Our aim was to tune the biaxial strain in the (001) plane until the minimum direct gap of CuAg2C3S3N3 (Cm) came within 0.010 eV of 1.955 eV. All runs were done in VASP with LDA. The geometries were relaxed first, using r2SCAN, and then kept fixed for these calculations. Our choice was restricted to the settings we could actually run, which were 0, +1.2, +2.4 and +3.6 %.

At 0 %, the result is 2.190 eV. The value from the first run, at the extreme setting, was too high. With only one direction left to go, we moved on to +2.4 %. This run gave 2.023 eV. Following a straight line through the two latest points, the target should be at roughly +3.4 %. At +3.6 %, the closest setting available, we get 1.958 eV. That is within the tolerance, so the search stops here.

The table below lists all the runs described above, in the order in which they were made.

\begin{tabular}{lr}
\hline
strain (\%) & minimum direct gap (eV) \\
\hline
0 & 2.190 \\
2.4 & 2.023 \\
3.6 & 1.958 \\
\hline
\end{tabular}